**Which biaxial strain in the (010) plane sets the band gap of Ba2ScNbO6 (Amm2) to a given value**

The aim is the biaxial strain in the (010) plane at which Ba2ScNbO6 (Amm2) has a band gap of 1.247 eV (tolerance 0.020 eV). Runs were done with PBEsol in VASP. Only -4.5, -3, -1.5 and 0 % can be run, and nothing in between.

A first run at -4.5 % yields 0.902 eV. Result of the first run is too low, and it was taken at the outermost setting. The search therefore continues on the only side left, with -1.5 %, giving 1.260 eV. This meets the target within the tolerance. Total: two runs. For exactly 1.247 eV, interpolation between the runs gives about -1.61 %.